At which biaxial strain in the (001) plane does the volume per atom of MnCdPI (Cm) come to 23.7 Å³, within 0.1 Å³? We run PBEsol calculations in GPAW to find out. At present the workflow accepts just the settings -2, -1, 0, +1 and +2 %.

At +2 %, the first calculation yields 24.4 Å³. The last run leaves the value too high. It is known that stretching a crystal usually gives it more volume. Accordingly, the next run takes 0 %, giving 23.7 Å³. That meets the tolerance, and the search for 23.7 Å³ ends here.